Screening crystals that contain niobium by formation energy

Which of 11 crystals that contain niobium has a formation energy of -0.5755 eV/atom, within 0.0800 eV/atom? The formation energy is calculated for one candidate at a time with revPBE in SIESTA 5.4.2.

The table lists the volume per atom of each candidate, taken from earlier calculations.

| candidate | structure | volume per atom (Å³) |
|---|---|---|
| TaNb3P4 | Imm2 | 16.203 |
| NbN | wurtzite | 13.404 |
| YNbO4 | P2/c | 12.733 |
| NbC | rock salt | 11.395 |
| NbWMo3 | Fmm2 | 16.468 |
| TaNb3N4 | Imm2 | 11.077 |
| NaLiTaNbO6 | R3 | 12.031 |
| KNbO3 | cubic perovskite | 13.323 |
| TaNbN2 | Pmm2 | 11.070 |
| NbN | zinc blende | 13.707 |
| NbReP2 | Pmm2 | 15.160 |

The choice follows a trend from earlier results for crystals that contain niobium: where the volume per atom is larger, the formation energy is mostly higher as well.

1. The first calculation, for NbN (wurtzite), gives a formation energy of -0.8399 eV/atom.
2. The last result is below the target, so NbN (zinc blende) follows, whose volume per atom of 13.707 Å³ is larger. It yields -0.7990 eV/atom.
3. The result lies below the target. A crystal with a larger volume per atom comes next, NbReP2 (15.160 Å³), and gives -0.5788 eV/atom.

That matches the target of -0.5755 eV/atom, and the search among the crystals stops here.